### Determination of the strain along [100] under uniaxial stress at which MgZn3O4 (Amm2) attains a specified transverse strain

Calculations with PET-OMAD-S in UPET 0.3.1 are carried out at several values of the strain along [100] under uniaxial stress until the transverse strain of MgZn3O4 (Amm2) lies within 0.09 % of 0.88 %. Runs can be performed only at -2, -1, +1 and +2 %.

At +2 %, the starting point, the result is -0.94 %. The value so far is too low. Since a crystal that is stretched in one direction usually shrinks across it, the next setting is +1 %, which gives -0.46 %.

Drawing a straight line through the two latest results gives roughly -1.8 %. The run is made at -2 %, the nearest available, and returns 0.92 %. This falls within the tolerance of the target, so the search ends.